This part of the report searches for the strain along [001] under uniaxial stress that gives Al3As2P (I-4m2) a band gap of 1.354 eV, within 0.007 eV, based on calculations with PBE in VASP 6.6.1. Only the settings 0, +1.2, +2.4 and +3.6 % were available for the runs.

At 0 %, the first calculation gives 1.490 eV. Run one used an end setting and came out too high. That leaves settings on one side only. Next is +2.4 %, which gives 1.399 eV. Drawing a straight line through the last two results, the target would be reached at about +3.6 %. The closest setting available is +3.6 %, and it gives 1.353 eV. Finally, +3.6 % gives 1.353 eV, meeting the target of 1.354 eV after three runs.

All the runs discussed so far are summarised below in the sequence in which they were performed.

```
strain (%)  band gap (eV)
0                   1.490
2.4                 1.399
3.6                 1.353
```